Calculations with MEAM in LAMMPS are used to find the biaxial strain in the (010) plane at which PtMo (Pmma) attains a volume per atom of 14.954 Å³, to within 0.020 Å³. Calculations are available only at the settings 0, +0.75, +1.5 and +2.25 %.

Starting at 0 %, the calculation returns 14.806 Å³. Physical reasoning fixes the next step. The present value is too low, and stretching a crystal usually gives it more volume, so the search continues with +0.75 %, giving 14.965 Å³. This satisfies the tolerance, which concludes the search. Between the calculated points, the exact target of 14.954 Å³ corresponds to roughly +0.698 %.